We seek the pressure that brings the lattice parameter a of SiC (zinc blende) to 4.3214 Å. The tolerance is 0.0030 Å. Calculations use PBEsol in VASP 6.6.1. Calculations are available only at 0, 3, 6 and 9 GPa.

Run one uses 0 GPa and gives 4.3591 Å.

The value so far is too high. Since pressure usually shortens the lattice parameters, the next run uses 6 GPa. It gives 4.3217 Å. The result lies within the tolerance. The search ends after two runs.